Finding a crystal with a target electron affinity among films that contain magnesium

Among 10 films that contain magnesium, we search for one with an electron affinity of 3.5 eV, within 0.1 eV, calculating each candidate in turn with PBEsol in GPAW 26.7.0.

The following table collects the band gap of each candidate, as known from earlier calculations.

```
candidate         crystal structure    film  band gap (eV)
Mg2AsI(11-20)                   R3m   8.8 Å            1.3
Mg2OsH6(111)                  Fm-3m   7.6 Å            3.2
MgHf2O5(001)                   Cmcm  10.4 Å            3.7
MgSiO3(100)                    C2/m  18.5 Å            4.5
MgZnCdTe3(10-10)             P6_3mc   7.7 Å            1.7
MgSnO3(0001)                    R-3  14.1 Å            2.9
MgGeN2(100)                  Pna2_1   8.2 Å            1.4
MgTa2O6(110)                 Pmn2_1   8.9 Å            3.0
MgCdTe2(11-20)                  R3m   4.6 Å            2.4
Mg2ZnS3(11-20)                P-3m1   3.6 Å            2.0
```

For films that contain magnesium, earlier results link the two properties in opposite directions: where the band gap is larger, the electron affinity is mostly smaller. That pattern steers the search.

1. For MgHf2O5(001), the first candidate, the calculation returns 1.8 eV.
2. The result falls short. The next candidate, Mg2ZnS3(11-20), has a smaller band gap of 2.0 eV and yields 3.5 eV.

That matches the target of 3.5 eV, and the search ends after two runs.